## Screening crystals of space group P1 by their mean nearest-neighbour distance

Here we search 10 crystals of space group P1 for one whose mean nearest-neighbour distance comes to 2.53 Å within 0.02 Å. Calculations with HSE06+D3 in VASP are run for one candidate at a time.

The mean atomic mass is already known for every candidate and is listed in the table below.

| candidate | mean atomic mass (u) |
|---|---|
| Al3GaTe10 | 101.90 |
| BiSbS4 | 76.50 |
| P4SeS5 | 36.32 |
| P8Se11S | 57.43 |
| AlIn3Se4 | 85.92 |
| BiSb5Te3Se4S2 | 105.37 |
| Bi3Sb3Te3Se4S2 | 117.00 |
| AlIn2Se3 | 82.26 |
| AlGa3Te10 | 108.01 |
| ZrSeS | 67.42 |

To choose among the candidates, we relied on a trend seen in earlier results for crystals of space group P1: a higher mean atomic mass mostly goes with a larger mean nearest-neighbour distance.

The calculation for BiSb5Te3Se4S2, the first candidate, gives 2.72 Å. That is too high. The next candidate should have a lower mean atomic mass, so we choose AlIn2Se3, with 82.26 u, and obtain 2.49 Å. If the result changes linearly with the mean atomic mass through the last two points, the target lies at about 86.28 u. We therefore take AlIn3Se4, whose mean atomic mass of 85.92 u is the closest left, and get 2.52 Å. With this result the crystal meets the requirement, and the search stops.